Among 11 crystals that contain tin, the task is to find one with a minimum direct gap of 0.670 eV, within 0.100 eV. The minimum direct gap is calculated with mBJ in VASP 6.6.1, one candidate at a time. The calculations were performed on crystal structures previously relaxed with r2SCAN. The known mean atomic mass of all candidates is listed below.

| candidate | structure | mean atomic mass (u) |
|---|---|---|
| SnPb4S5 | Immm | 111 |
| Ti2SnPbO6 | Amm2 | 52 |
| SnPb2Te2Se | Imm2 | 145 |
| Sn2SeS3 | Imm2 | 69 |
| Si2SnCO8 | Imm2 | 26 |
| Si5Ge3Sn2 | Cm | 60 |
| Sn2TeS3 | C2 | 77 |
| ZnGe2SnO7 | C2 | 40 |
| Li2SnO3 | Cmc2_1 | 30 |
| Si7Ge4Sn | Cm | 50 |
| SrSnO3 | Cmcm | 51 |

Since earlier results for crystals that contain tin mostly pair a higher mean atomic mass with a smaller minimum direct gap, the mean atomic mass of each candidate serves as a guide to its minimum direct gap. The search begins with Ti2SnPbO6. Its minimum direct gap is 1.995 eV. Since the value is too high, the next choice is Sn2TeS3, with a higher mean atomic mass of 77 u. The result is 2.145 eV. The result for Sn2TeS3 moved away from the target, against the rule of thumb, so the mean atomic mass does not settle the matter on its own. The search continues. Since the value is too high, the next choice is SnPb4S5, with a higher mean atomic mass of 111 u. The result is 0.805 eV. This is too high, so the next candidate has a higher mean atomic mass: SnPb2Te2Se, whose mean atomic mass is 145 u. It gives 0.612 eV. That value is close enough to 0.670 eV, so this crystal is the one sought, found after four runs.